# Volume per atom of AlGa4InSb6 (Cm) as a function of biaxial strain in the (001) plane

We asked at which biaxial strain in the (001) plane the volume per atom of AlGa4InSb6 (Cm) reaches 32.24 Å³, to within 0.10 Å³, and answered this with PET-OMat-S calculations in UPET. Runs could be performed only at -3, -1.5, 0, +1.5 and +3 %.

We started at +1.5 %, which gives 31.68 Å³.

At this point the value is too low. It is known that stretching a crystal usually gives it more volume. Following this, we chose +3 %, which gives 32.25 Å³.

This is within the tolerance of the target, and the search ends here.

Between the runs, an interpolated estimate for exactly 32.24 Å³ is about +2.97 %.